We look for the biaxial strain in the (111) plane at which BaSrRu2O6 (Fm-3m) has a volume per atom of 12.108 Å³ (to within 0.010 Å³), using PBEsol in Quantum ESPRESSO 7.5. Runs can be performed at -1.5, -1, -0.5 and 0 %, but not at any intermediate setting.

Our first run is at 0 % and gives 12.319 Å³. Because stretching a crystal usually gives it more volume, a value that is too high points toward −0.5 %. That run gives 12.250 Å³. The last two runs suggest, on a straight line, a setting of about −1.53 %. We use −1.5 % and get 12.113 Å³. This matches the target of 12.108 Å³ within the tolerance, so the search ends.